At which pressure does the band gap of H5C9SClO (P-1) come to 1.144 eV, within 0.007 eV? This is determined here by calculations with rVV10, carried out in VASP 6.6.1. Only the settings 0, 1, 2, 3 and 4 GPa were available for the runs.

The first run, at 3 GPa, gives 1.107 eV.

The first value lies below the target, but with only one point the direction is unclear. A second run at 1 GPa gives 1.189 eV.

According to a straight line through the previous two runs, the target lies at about 2.1 GPa. At 2 GPa, the setting closest to this, the calculation gives 1.148 eV.

The value is close enough to the target, and the search ends after three runs.

For reference, the runs described so far are listed below in the order of calculation.

\begin{tabular}{lr}
\hline
pressure (GPa) & band gap (eV) \\
\hline
3 & 1.107 \\
1 & 1.189 \\
2 & 1.148 \\
\hline
\end{tabular}